The aim is to find, among 9 films with (100) faces, one with an ionisation energy of 5.84 eV to within 0.10 eV. Each candidate is calculated in turn with r2SCAN in VASP 6.6.1. The table lists the mean nearest-neighbour distance for each candidate, taken from earlier calculations.

```
candidate        crystal structure    film  mean nearest-neighbour distance (Å)
AlGa2SbAs2(100)              I-4m2   8.2 Å                                2.475
AlInP2(100)                  P-4m2  18.0 Å                                2.426
CaSO4(100)                    Cmcm   3.5 Å                                1.623
NaCuSe(100)                 P4/nmm  10.1 Å                                2.567
Ga3Sb2As(100)                I-4m2   6.3 Å                                2.557
Ga2InAs2P(100)                Imm2   6.1 Å                                2.413
HfO2(100)                     C2/m  18.9 Å                                1.976
ZrSO(100)                   P4/nmm   5.4 Å                                2.279
ZrGeO4(100)                   Cmmm  13.1 Å                                1.907
```

For films with (100) faces, earlier results link a larger mean nearest-neighbour distance to a lower ionisation energy in most cases. Candidates are picked with this in mind. The calculation for AlInP2(100), the first candidate, yields an ionisation energy of 5.54 eV. To raise the value, the next candidate has a smaller mean nearest-neighbour distance. This is Ga2InAs2P(100) at 2.413 Å, giving 5.37 eV. Contrary to the rule of thumb, the result for Ga2InAs2P(100) is further from the target. So the mean nearest-neighbour distance does not fully determine the outcome. The search goes on. To raise the value, the next candidate has a smaller mean nearest-neighbour distance. This is HfO2(100) at 1.976 Å, giving 5.91 eV. This is within the tolerance, so this crystal is the one sought.